Which of 10 crystals of the CdI2 type has a minimum optical phonon frequency of 139.3 cm⁻¹, within 3.0 cm⁻¹? We calculated the minimum optical phonon frequency for one candidate at a time with HSE06 in the unnamed code. The mean atomic mass is already known for each candidate:

| candidate | mean atomic mass (u) |
|---|---|
| Mo2C | 68.0 |
| Zr2N | 65.5 |
| BaSn2 | 124.9 |
| BaPb2 | 183.9 |
| BaGe2 | 94.2 |
| Cu2Rh | 76.7 |
| Cu2Ir | 106.4 |
| BaSi2 | 64.5 |
| Cu2Ru | 76.1 |
| Hf2N | 123.7 |

Earlier results for crystals of the CdI2 type suggest that the minimum optical phonon frequency is mostly lower where the mean atomic mass is higher, and the search uses this as a guide.

The search starts with BaSn2, giving 85.2 cm⁻¹.

That is too low, so next is a crystal with a lower mean atomic mass: Cu2Ru, at 76.1 u. It gives 100.3 cm⁻¹.

Too low. A lower mean atomic mass should help, so BaSi2 (64.5 u) comes next, giving 139.8 cm⁻¹.

So this is the one, and the search is complete after three runs.